We look for the pressure that brings the change in volume per atom of Ca4SbBr2N (I-4m2) to −6.5 % within 0.3 %, calculating with PET-OMAD-S in UPET 0.3.1. Calculations are available only at the following settings: 1, 2, 3 and 4 GPa.

At 4 GPa, the starting point, the calculation gives −8.1 %. At the outer end of the range, the first run fell short of the target. This leaves one direction open, and the protocol continues with 2 GPa. The value obtained there is −4.5 %. The last two runs, joined by a straight line, point to roughly 3.1 GPa. The closest setting that can be used is 3 GPa, and it yields −6.4 %. That is within the tolerance, and no further run is needed.